Among 11 crystals that contain selenium, one is sought whose minimum direct gap lies within 0.05 eV of 1.50 eV. Each candidate is calculated in turn with HSE06 in VASP. No relaxation was performed at this stage. The structures had already been relaxed with r2SCAN+D3(BJ).

Known mean atomic mass of the candidates:

```
candidate,mean atomic mass (u)
SnSeS (Cm),76.6
In4Se3S (P3m1),91.0
InSe (P6_3/mmc),96.9
Al4Se3S (P3m1),47.1
GeSnSeS3 (P3m1),61.1
Ga4Se3S (P3m1),68.5
GaInTeSe (R3m),97.8
ScSbTe2Se (P2_1/m),100.2
In2TeSe (P-6m2),109.1
Sb2Te2Se (R3m),115.5
WMoSeS3 (P3m1),75.8
```

For crystals that contain selenium, previous results show that the minimum direct gap is mostly smaller where the mean atomic mass is higher. The next candidate is chosen with this in mind.

The search starts with In2TeSe, which gives 0.70 eV. Since the value lies below the target, SnSeS is chosen for its lower mean atomic mass of 76.6 u. Its result is 1.51 eV. This crystal is therefore the one sought, and no further candidates are examined.